## Searching crystals that contain barium for a target volume per atom

The task is to find, among 11 crystals that contain barium, a crystal with a volume per atom of 10.605 Å³, within 1.000 Å³. Each candidate is calculated in turn with r2SCAN in VASP 6.6.1.

We already have the mean atomic mass for all candidates, as listed below.

\begin{tabular}{lrr}
\hline
candidate & structure & mean atomic mass (u) \\
\hline
Ba2ZnReO6 & Fm-3m & 62.22 \\
Ba3Al2In2 & Immm & 99.37 \\
Ba2TaBiO6 & Fm-3m & 76.06 \\
Ba2ZrPbO6 & Fm-3m & 66.91 \\
Ba2IrO4 & I4/mmm & 75.84 \\
Ba2LaSbO6 & C2/m & 63.13 \\
Ba2NbAlO6 & P4/mmm & 49.05 \\
BaHfAl2O6 & R32 & 46.58 \\
Ba2Ti3PbO9 & P-3m1 & 51.30 \\
Ba3ZrHf2O9 & P4/mmm & 66.95 \\
Ba2CdTe3 & Pnma & 128.31 \\
\hline
\end{tabular}

In earlier results for crystals that contain barium, mean atomic mass and volume per atom mostly rise together: a higher mean atomic mass tends to mean a larger volume per atom.

We start with Ba2TaBiO6, whose volume per atom comes out as 15.953 Å³. With the result above the target, the next choice is Ba2LaSbO6, which has a lower mean atomic mass of 63.13 u. Its result is 16.132 Å³. Against expectation, Ba2LaSbO6 ends up further from the target. The mean atomic mass is only part of the picture, and the search continues. Since the result is above the target, we pick a crystal with a lower mean atomic mass, namely Ba2NbAlO6 (49.05 u). It gives 12.857 Å³. That is too high, so the next candidate should have a lower mean atomic mass: BaHfAl2O6, with 46.58 u. It gives 10.774 Å³. That meets the target of 10.605 Å³, and this crystal is the one we were after.